## Which of the films that contain indium has the wanted surface energy

Among 15 films that contain indium, we look for one with a surface energy of 0.305 J/m² ± 0.050 J/m². Candidates are calculated one by one with PBE in the unnamed code. Each candidate's mean nearest-neighbour distance, as found in earlier calculations, is given in the table.

```
candidate           crystal structure    film  mean nearest-neighbour distance (Å)
Al5InN6(10-10)                   P31m  14.4 Å                                 1.89
In2Au(110)               antifluorite  11.8 Å                                 2.88
Mn3Ga2InNi6(10-10)              P-3m1   7.2 Å                                 2.44
InBPN(11-20)                     P3m1   5.1 Å                                 1.75
LaInCu2O4(010)                   C2/m   7.3 Å                                 1.92
Ga2InAu2(0001)               P6_3/mmc   6.6 Å                                 2.63
GaInAsP(11-20)                    R3m  10.4 Å                                 2.44
MgAlInO4(11-20)                   R3m   8.3 Å                                 1.93
InN(10-10)                   wurtzite  15.5 Å                                 2.14
In2SbP(11-20)                    P3m1  17.8 Å                                 2.64
In2O3(0001)                      R-3c  12.3 Å                                 2.11
In2AsP(11-20)                     R3m   8.6 Å                                 2.58
Ga3InN4(010)                       Cm   6.6 Å                                 1.93
In3Ag5(11-20)                   P-3m1   6.2 Å                                 2.90
In4AuPt(11-20)                   R-3m   4.6 Å                                 2.79
```

Earlier results for films that contain indium show that those with a larger mean nearest-neighbour distance mostly have a lower surface energy. This guides the choice.

Starting with InBPN(11-20), the calculation gives 0.673 J/m².

Too high, so next a crystal with a larger mean nearest-neighbour distance: In2O3(0001), at 2.11 Å. It gives 1.036 J/m².

In2O3(0001) does not follow the guide, as its result moved away from the target. So more than mean nearest-neighbour distance matters, and the search continues. Since the value is too high, the next candidate has a larger mean nearest-neighbour distance: In2SbP(11-20), with 2.64 Å. Result: 0.271 J/m².

This matches the target of 0.305 J/m², so this crystal is the one sought. The search ends after three runs.